There are 11 candidates, all crystals that contain chlorine. The goal is a maximum zone-centre phonon frequency without LO shift of 272.8 cm⁻¹, with a tolerance of 30.0 cm⁻¹. Calculations use r2SCAN+rVV10 in VASP, one crystal at a time. Earlier calculations supply the mean nearest-neighbour distance for each candidate. The table below gives them.

| candidate | mean nearest-neighbour distance (Å) |
|---|---|
| NiCl2 (R-3m) | 2.387 |
| BiTeCl (P6_3mc) | 2.988 |
| ScInAsCl (R3m) | 2.622 |
| SiHCl2 (P2_1/c) | 1.761 |
| AlClO (Pmmn) | 2.002 |
| PdCl2 (C2/m) | 2.315 |
| HfNCl (R-3m) | 2.311 |
| CuCl2 (C2/m) | 2.280 |
| AuCl (P4_2/ncm) | 2.330 |
| KCl (rock salt) | 3.117 |
| FeCl2 (R-3m) | 2.450 |

Earlier results cover crystals that contain chlorine. In these, the maximum zone-centre phonon frequency without LO shift is mostly lower where the mean nearest-neighbour distance is larger. The search uses this as a guide.

The search starts with PdCl2. The result is 323.2 cm⁻¹.

That is too high. The next candidate has a larger mean nearest-neighbour distance: NiCl2, at 2.387 Å. It gives 276.7 cm⁻¹.

This is the crystal that was looked for. The search took two runs.